For CdTe (zinc blende), the Poisson's ratio should come to 0.3630, within 0.0009, and the task is to find the share of Te replaced by Se that does this. Calculations are made with PBEsol in Quantum ESPRESSO 7.5. Runs are possible only at the following settings: 0, 25, 50, 75 and 100 %.

The first run, at 25 %, gives 0.3544.

That is lower than wanted. A second run at 50 %, to find the direction, gives 0.3593.

The straight line through the two latest points crosses the target at roughly 69 %. At 75 %, the nearest setting, the value is 0.3630.

The target of 0.3630 is now met within the tolerance, so the search ends after three runs.